# Finding a crystal with a given effective electron mass among crystals with the cubic perovskite structure that contain oxygen

Using AM05 in VASP 6.6.1, I calculate the effective electron mass of 8 crystals with the cubic perovskite structure that contain oxygen one at a time until one reaches 0.491 mₑ within 0.010 mₑ.

From earlier calculations I already have the band gap for every candidate:

| candidate | band gap (eV) |
|---|---|
| PbZrO3 | 2.36 |
| SnPbO3 | 1.45 |
| HfPbO3 | 2.45 |
| SrTiO3 | 1.78 |
| SrZrO3 | 3.29 |
| AlBiO3 | 1.53 |
| SrSnO3 | 1.29 |
| SrHfO3 | 3.70 |

In earlier results for crystals with the cubic perovskite structure that contain oxygen, the effective electron mass was mostly larger when the band gap was larger. This guides the search.

1. The first candidate is SnPbO3, with an effective electron mass of 0.250 mₑ.
2. Since this falls short, the next candidate should have a larger band gap. I choose SrZrO3, at 3.29 eV, and get 0.489 mₑ.

This crystal meets the target, and I end the search.